At which strain along [001] under uniaxial stress does the density of ZrHf3Ta2N6 (C2) reach 13.26 g/cm³, within 0.01 g/cm³? You answer this with PET-OMAD-S calculations in UPET 0.3.1. For this task, you pick your runs from -1.2, 0, +1.2 and +2.4 % and from nothing else.

You start at 0 % and obtain 13.42 g/cm³. So far the result is too high. We know that stretching a crystal usually lowers its density. This tells us which side to search, and the next run uses +1.2 %, which gives 13.34 g/cm³. A linear estimate from the last two runs points to about +2.4 %. You take the closest setting, +2.4 %, and get 13.27 g/cm³. That meets the target within the tolerance. The search ends here, after three runs.

All runs from the steps above appear in the next table, in the order in which they were made.

| strain (%) | density (g/cm³) |
|---|---|
| 0 | 13.42 |
| 1.2 | 13.34 |
| 2.4 | 13.27 |